Which of these 12 crystals that contain tellurium has a band gap of 2.77 eV, within 0.07 eV? We calculate the band gap one candidate at a time with G0W0@PBE in VASP 6.6.1. The crystal structures were relaxed beforehand with PBEsol.

The table gives the known mean atomic mass of each candidate.

```
candidate         mean atomic mass (u)
LiYTe2 (R-3m)                     87.8
SrTe2 (I4/mcm)                   114.3
SnPbTeSe (R3m)                   133.1
FeTeS (Pmn2_1)                    71.8
TiPbTeO2 (P4mm)                   82.9
MgTe (NiAs type)                  76.0
Zn2TeSe (R3m)                     84.3
TlBiTeSe (R3m)                   155.0
LiGaTe2 (P-4m2)                   83.0
Pb2TeS (P3m1)                    143.5
Mg2TeS (P4/mmm)                   52.1
TeO3 (R-3c)                       43.9
```

Previous calculations on crystals that contain tellurium show a pattern: where the mean atomic mass is higher, the band gap is mostly smaller. This steers our choice.

Starting with LiYTe2, we get a band gap of 1.64 eV. Since we fell short, the next candidate is TeO3, whose mean atomic mass is lower at 43.9 u. It comes out at 2.79 eV. This crystal meets the target of 2.77 eV, which completes the search.